For ZnCdSn4O10 (Amm2), we search for the biaxial strain in the (010) plane that yields an in-plane stress of −4.93 GPa within 0.50 GPa, running LDA calculations in CP2K 2026.2. We restrict the runs to -2, -1, +1 and +2 %, and no intermediate settings are computed.

The search starts at +1 %, where the result is 2.41 GPa.

The search now has a value that is too high. Because more stretching needs more tensile stress, it turns to −2 %, and this run produces −5.20 GPa.

With this result inside the tolerance, the search concludes.